## Search over biaxial strain in the (001) plane for a target density of YSc2InN4 (P4mm)

For YSc2InN4 (P4mm), the biaxial strain in the (001) plane is sought at which the density equals 5.807 g/cm³ to within 0.009 g/cm³. The runs were made in VASP 6.6.1 with r2SCAN. The runs are limited to -2.25, -1.5, -0.75 and 0 %, and no other settings can be calculated.

A first run was made at 0 %, giving 5.735 g/cm³. The result so far is too low. Given that stretching a crystal usually lowers its density, the appropriate next setting is -1.5 %, and the value obtained with it is 5.832 g/cm³.

The target lies between the results at -1.5 % and 0 %, so -0.75 % was tried next. It gave 5.787 g/cm³. The search is concluded without a suitable setting being found. The target, 5.807 g/cm³, falls between the results for -1.5 % and -0.75 %, but both lie outside the tolerance. The best result is 5.787 g/cm³, obtained with -0.75 %, and the target would be reached at about -1.08 % by linear interpolation.